Searching crystals that contain zinc for a chosen formation energy

This example searches 12 crystals that contain zinc for a formation energy of -0.52 eV/atom, within 0.06 eV/atom. Using Quantum ESPRESSO with PBEsol, we calculate the candidates one by one. The table below lists the mean nearest-neighbour distance of each candidate, taken from earlier calculations.

```
candidate           mean nearest-neighbour distance (Å)
Zn3CdO4 (Pm-3m)                                  2.2035
MgZnGeO3 (P3m1)                                  1.9983
Zn5TeS4 (R3m)                                    2.3409
ZnCdTe2 (I-42d)                                  2.6793
ZnAl3GaCdO8 (R3m)                                1.9451
ZnCdTe2 (R-3m)                                   2.8817
TiZnGaIr (F-43m)                                 2.6386
ZnCoO2 (P-6m2)                                   1.9395
Zn3CdS4 (P-43m)                                  2.3511
ZnGeAs2 (I-42d)                                  2.4388
ZnSe2 (Pa-3)                                     2.4567
La6ZnAlC2 (P4/mmm)                               2.7726
```

For crystals that contain zinc, a larger mean nearest-neighbour distance has mostly gone together with a higher formation energy in earlier results. We use this to decide which candidate to try.

Our first choice is ZnAl3GaCdO8, and its formation energy turns out to be -2.38 eV/atom. Below the target: a larger mean nearest-neighbour distance is needed, and ZnCdTe2 (R-3m), at 2.8817 Å, gives -0.20 eV/atom. A straight line through the last two results puts the target at a mean nearest-neighbour distance of about 2.7442 Å. Of the remaining candidates, La6ZnAlC2 comes nearest, with 2.7726 Å, and gives -0.10 eV/atom. Contrary to the rule of thumb, La6ZnAlC2 takes us further from the target. This shows that the mean nearest-neighbour distance is not the only thing that matters, and we go on. Since the value is too high, the next candidate is TiZnGaIr, whose mean nearest-neighbour distance is smaller (2.6386 Å). Result: -0.52 eV/atom. This matches the target within the tolerance, so this crystal is the one we were looking for.